Target volume per atom of MgO (rock salt): scan over biaxial strain in the (001) plane

The question was at which biaxial strain in the (001) plane the volume per atom of MgO (rock salt) would come to 9.588 Å³, with a tolerance of 0.020 Å³. Calculations with PBEsol in VASP were used to answer it. Only the settings 0, +1, +2 and +3 % were accessible to the calculations.

We started at 0 %, which gave 9.326 Å³.

So far the value had been too low. It is established that stretching a crystal usually gives it more volume, so +1 % was chosen for the next run, and it gave 9.456 Å³.

A linear estimate from the last two runs put the target at about +2.0 %, so we ran at +2 %, the closest setting available. It gave 9.590 Å³.

At +2 %, the value of 9.590 Å³ met the target of 9.588 Å³. In total, three runs were needed.